## Finding the strain along [0001] under uniaxial stress that gives AlCuO2 (R-3m) a specified mean nearest-neighbour distance

The task is to find the strain along [0001] under uniaxial stress at which the mean nearest-neighbour distance of AlCuO2 (R-3m) reaches 1.8363 Å, within 0.0020 Å. This is answered by calculations with LDA in VASP. Only the settings -2, -1, 0, +1 and +2 % are available for the runs.

The search begins at 0 %, where the result is 1.8492 Å. The result so far is too high, and since stretching a crystal usually moves its atoms apart, the setting -2 % is the appropriate next step. It gives 1.8257 Å. A linear estimate from the last two results places the target at about -1.1 %. The closest setting available, -1 %, gives 1.8372 Å. With 1.8372 Å at -1 %, the target of 1.8363 Å is met. In total, three runs were needed.